## Finding the strain along [001] under uniaxial stress that gives YIn2Cu3O6 (C2/m) a wanted mean nearest-neighbour distance

We determine the strain along [001] under uniaxial stress for which the mean nearest-neighbour distance of YIn2Cu3O6 (C2/m) equals 1.918 Å within 0.001 Å, and we do so by running PET-OMAD-S calculations in UPET. Only the settings -1.2, 0, +1.2 and +2.4 % are open to us for calculations.

We begin with a run at 0 %, which gives 1.915 Å. The current value is too low, and stretching a crystal usually moves its atoms apart. The next setting is therefore +1.2 %. It returns 1.919 Å. The search stops here, with two runs in total, because this value matches 1.918 Å closely enough. By interpolation between the runs, the value of exactly 1.918 Å corresponds to about +0.90 %.